### Strain along [0001] under uniaxial stress as a control on the density of Al2SbAs (R3m)

For Al2SbAs (R3m), the question is which strain along [0001] under uniaxial stress yields a density of 4.007 g/cm³ within 0.007 g/cm³. Calculations with PBEsol, carried out in VASP 6.6.1, provide the answer. No settings other than -4.5, -3, -1.5 and 0 % were considered in the runs.

The first run, at −1.5 %, gives 4.028 g/cm³. The current value is too high, and the physics offers a clear guide here: stretching a crystal usually lowers its density. Following this, the search turns to 0 %, where the value is 3.995 g/cm³. The settings −1.5 % and 0 % are neighbours in the available range, and the target of 4.007 g/cm³ lies between their results, yet neither result falls within the tolerance. The closest is 0 %, with 3.995 g/cm³. A straight line between the two results would reach the target at about −0.5 %.